Search over the biaxial strain in the (0001) plane for Re (hcp), target in-plane stress -21.5 GPa, tolerance 2.0 GPa. Method PBE, program Quantum ESPRESSO. Runs can be set up at -2.4, -1.2, +1.2 and +2.4 %. Intermediate settings are not possible.

Starting at +1.2 %, the result is 8.0 GPa.

The value is too high. More stretching needs more tensile stress, so the search moves to -2.4 %, which gives -20.3 GPa.

That meets the target -21.5 GPa within tolerance. Search stopped after two runs.